The question was which strain along [010] under uniaxial stress brings the band gap of BN (Fmm2) to 3.29 eV, give or take 0.01 eV. I answered it with rev-vdW-DF2 runs in VASP. We can only run it at -3, -2, -1 and 0 %.

At 0 %, the result was 3.35 eV. The value from the first run was too high, and that run already used an extreme setting. So the search can only go one way. −2 % comes next and gives 3.23 eV.

A straight line through the two latest results hits the target near −1.0 %. The nearest setting is −1 %, and there the result was 3.29 eV. This lies within the tolerance of the target. The search took three runs.

Here are all the runs, in the order I made them.

| strain (%) | band gap (eV) |
|---|---|
| 0 | 3.35 |
| −2 | 3.23 |
| −1 | 3.29 |